### A chosen change in volume per atom for HfRh3 (Cu3Au type), reached by varying the pressure

We look for the pressure that brings the change in volume per atom of HfRh3 (Cu3Au type) to −3.785 % (tolerance 0.200 %), calculating with PBEsol in GPAW. The choice is limited to 5, 10, 15 and 20 GPa. Settings in between can't be run.

We start at 5 GPa and get −1.932 %. We started at the end of the range, and the result came out too high. That leaves settings on one side only. Next is 15 GPa, which gives −5.247 %. The linear estimate from the last two runs is about 10.6 GPa. The closest available setting is 10 GPa, and it gives −3.669 %. Good enough. The search is finished.

Below is a summary of the runs, in the sequence they were carried out.

| pressure (GPa) | change in volume (%) |
|---|---|
| 5 | −1.932 |
| 15 | −5.247 |
| 10 | −3.669 |